**Target in-plane stress of TiO2 (C2/m): scan over biaxial strain in the (001) plane**

We searched for the biaxial strain in the (001) plane that brought the in-plane stress of TiO2 (C2/m) to -9.2 GPa, within 1.0 GPa, using LDA calculations in Quantum ESPRESSO. Calculations were possible only at -3, -1.5, +1.5 and +3 %, so the search was restricted to these settings.

A first run was made at -3 %. It gave -12.1 GPa. So far the value had been too low. It is established that more stretching needs more tensile stress, so -1.5 % was chosen for the next run, and it gave -6.1 GPa. The target of -9.2 GPa lay between the results for -3 % and -1.5 %, but neither came within the tolerance. The closest was -3 %, with -12.1 GPa. A straight line between the two results reached the target at about -2.3 %.